At which biaxial strain in the (0001) plane does the minimum direct gap of MgWN2 (P6_3/mmc) come to 1.81 eV, within 0.01 eV? This is answered by r2SCAN calculations carried out in VASP. Only -1, 0, +1 and +2 % are supported as settings for new runs.

The first run, at 0 %, gives 1.86 eV. Too high. A second run at -1 % is needed to establish the direction and gives 1.93 eV. From a straight line through the last two results, the target is expected at about +0.7 %. The run at +1 %, the nearest possible, gives 1.80 eV. Since the target is reached within the tolerance, the search is complete.